Here, PBEsol calculations in Quantum ESPRESSO 7.5 locate the biaxial strain in the (001) plane that gives Sr3CaSe4 (Cmmm) a minimum direct gap of 2.05 eV to within 0.01 eV. The crystal structures come from an earlier relaxation with a different method, PBE. Only the settings -2.4, -1.6, -0.8 and 0 % are available for this search.

The first run, at 0 %, gives 2.11 eV. The first result, from a setting at the end of the range, lies above the target. The remaining settings all lie on one side, and the search picks -0.8 % from them. This run returns 2.05 eV. The value falls within the tolerance of the target, which ends the search.